Searching crystals of space group R3 for a given band gap

In this exercise I search 11 crystals of space group R3 for a band gap of 6.2 eV, within 0.2 eV, calculating one candidate at a time with HSE06@PBE in GPAW 26.7.0. I took crystal structures that had already been relaxed with PBE. Below is the mean atomic mass of all candidates, known before the search.

| candidate | mean atomic mass (u) |
|---|---|
| Li2HfWO6 | 47 |
| AlGaO3 | 29 |
| LuAl3O6 | 35 |
| Li7TaO6 | 23 |
| KLiTaNbO6 | 42 |
| LuAl2BiO6 | 53 |
| NaLiTaNbS6 | 50 |
| MgZnGe2O6 | 33 |
| In3BiO6 | 65 |
| MgCdSn2O6 | 47 |
| Li2HfWS6 | 57 |

To pick candidates, I rely on what earlier results show for crystals of space group R3: those with a higher mean atomic mass mostly have a smaller band gap. I begin the search with MgZnGe2O6 and obtain 4.5 eV. The result is below the target. I therefore choose Li7TaO6, with a lower mean atomic mass of 23 u, and get 6.3 eV. This is the crystal I was looking for, so the search ends after two runs.